# Screening crystals that contain silver for a given maximum zone-centre phonon frequency without LO shift

The aim is to find, among 12 crystals that contain silver, one with a maximum zone-centre phonon frequency without LO shift of 170.6 cm⁻¹ to within 8.0 cm⁻¹. Each candidate is calculated in turn with PET-OMAD-S in UPET. For every candidate, the mean atomic mass is known beforehand and given below.

```
candidate              mean atomic mass (u)
Li2AgGe (F-43m)                          49
InAgAu (half-Heusler)                   140
AlCuAg (R3m)                             66
AgRu3 (P4/mmm)                          103
CuAg5Sn2 (Pmm2)                         105
Cu2AgSn2 (C2/m)                          94
NaAgHgTe2 (P-4m2)                       117
Li2AgAu (Heusler)                        80
BaAgAs (P-6m2)                          107
Cu2AgIr (P3m1)                          107
In3AgAs2Se2 (P-4m2)                      95
AgW2 (Fmmm)                             159
```

In earlier results for crystals that contain silver, the mean atomic mass and the maximum zone-centre phonon frequency without LO shift mostly moved in opposite directions, with a higher mean atomic mass matching a lower maximum zone-centre phonon frequency without LO shift. This informs which candidate comes next. Starting with Cu2AgSn2, we obtain 190.9 cm⁻¹. This is too high, so the next candidate has a higher mean atomic mass: CuAg5Sn2, with 105 u. It gives 167.4 cm⁻¹. The result is close enough to 170.6 cm⁻¹, and this crystal completes the search.